**Finding the biaxial strain in the (001) plane that sets the mean nearest-neighbour distance of Ga2In2Sb3As (Cm)**

At what biaxial strain in the (001) plane does the mean nearest-neighbour distance of Ga2In2Sb3As (Cm) reach 2.607 Å, to within 0.001 Å? We answer this with calculations using PBEsol in the unnamed plane-wave code. It should be borne in mind that the computations are limited to 0, +0.5, +1 and +1.5 %.

The first run, at 0 %, gives 2.598 Å. Our value is too low at this stage. Since stretching a crystal usually moves its atoms apart, the next setting to try is +0.5 %, and it gives 2.603 Å. A linear estimate from the last two runs puts the target at roughly +0.90 %. The nearest setting we can use is +1 %, and there the result is 2.607 Å. We are within the tolerance, so the search is complete.